**The ionisation energy of films with (110) faces and the choice of a crystal**

An ionisation energy of 9.4 eV, within 0.2 eV, is sought among 13 films with (110) faces, calculating the candidates one by one with HSE06@PBE in GPAW 26.7.0. All structures used here had previously been relaxed with PBEsol.

Earlier calculations give the band gap of each candidate, as listed in the table below.

| candidate | crystal structure | film | band gap (eV) |
|---|---|---|---|
| Ba3Sr2S5(110) | – | 11 Å, Sr at the surface | 2.66 |
| Li3Al3Br2F10(110) | – | 9 Å, Br at the surface | 5.86 |
| BeTe(110) | – | 12 Å, Te at the surface | 2.35 |
| MgSiN2(110) | – | 10 Å, Mg at the surface | 3.95 |
| MgS(110) | rock salt | 11.0 Å | 2.80 |
| MgSe(110) | zinc blende | 12.6 Å | 3.67 |
| AlP(110) | zinc blende | 9.7 Å | 1.68 |
| GaN(110) | zinc blende | 20.7 Å | 2.82 |
| Zn2GeO4(110) | I-42d | 5.0 Å | 4.13 |
| RbH(110) | rock salt | 6.3 Å | 2.88 |
| SiO2(110) | rutile | 14.8 Å | 5.91 |
| SiC(110) | zinc blende | 10.8 Å, H-capped | 2.75 |
| BeSe(110) | zinc blende | 9.1 Å | 3.03 |

The choice is guided by earlier results for films with (110) faces, in which the ionisation energy is mostly higher where the band gap is larger.

1. The first candidate is Ba3Sr2S5(110), with an ionisation energy of 4.8 eV.
2. This result is too low, so a crystal with a larger band gap is taken next: SiO2(110), with a band gap of 5.91 eV. It gives 9.3 eV.

The result meets the target of 9.4 eV within the tolerance, so this is the crystal sought.